The task is to tune the pressure for Lu (hcp) until its density of states near the Fermi level is 1.549 states/eV per atom, give or take 0.005 states/eV per atom. Each run is a PBEsol calculation in the unnamed code. The available settings are 0, 2, 4 and 8 GPa. No other values can be run.

Starting at 8 GPa gives 1.520 states/eV per atom. As the first run was made at an end of the range and fell short, there is just one direction left to explore. Trying 4 GPa gives 1.549 states/eV per atom. That is close enough to 1.549 states/eV per atom. We stop here.